Runs with TPSS in VASP are to find the strain along [110] under uniaxial stress at which the density of Ge3Sn (P-4m2) is 5.19 g/cm³, within 0.01 g/cm³. Settings other than -2.4, -1.2, 0, +1.2 and +2.4 % cannot be run.

First run at 0 %: 5.24 g/cm³. Because stretching a crystal usually lowers its density and the current value is too high, +1.2 % is tried next. It gives 5.22 g/cm³. By a linear estimate the target lies at about +3.0 %. Next run at +2.4 %, the nearest setting: 5.19 g/cm³. This lies within tolerance. No further runs are needed.